### Finding the pressure that gives GaInN2 (P3m1) a prescribed minimum direct gap

The minimum direct gap of GaInN2 (P3m1) is to be brought to 1.45 eV, with a tolerance of 0.01 eV, by varying the pressure. All values are obtained from HSEsol calculations in VASP 6.6.1. Prior to these calculations, each crystal structure was relaxed with PBE. Only a limited set of settings is available for the calculations, namely 0, 2, 4, 6 and 8 GPa.

A first run is made at 0 GPa, and a value of 1.23 eV is obtained.

The first run was made at the extreme setting, and the value obtained is too low. Only settings on one side remain, so 4 GPa is taken next. It gives 1.35 eV.

The linear estimate from the last two runs is about 7.3 GPa. Since 8 GPa is the nearest available setting, it is chosen, and it gives 1.45 eV.

The result agrees with the target within the tolerance, so the search is stopped after three runs.

For reference, every run is summarized below in the order of execution.

```json
[
  {"pressure (GPa)": 0, "minimum direct gap (eV)": 1.23},
  {"pressure (GPa)": 4, "minimum direct gap (eV)": 1.35},
  {"pressure (GPa)": 8, "minimum direct gap (eV)": 1.45}
]
```